At which strain along [100] under uniaxial stress does the uniaxial stress of Si2GeO6 (C2) reach −1.68 GPa, within 0.20 GPa? Calculations with PET-OMat-S in UPET answer this. The runs are limited to -2.4, -1.2, +1.2 and +2.4 %.

The search begins with a run at +2.4 %, which gives 1.68 GPa. The current value is too high. The next setting follows from physics, because more stretching needs more tensile stress. We choose +1.2 %. It yields 0.85 GPa. A straight line through the two latest points suggests −2.5 %. Running at −2.4 %, as close as the settings allow, gives −1.64 GPa. The result lies within the tolerance. No further runs are needed.

The table below lists all runs in the order they were made.

\begin{tabular}{lr}
\hline
strain (\%) & uniaxial stress (GPa) \\
\hline
2.4 & 1.68 \\
1.2 & 0.85 \\
-2.4 & -1.64 \\
\hline
\end{tabular}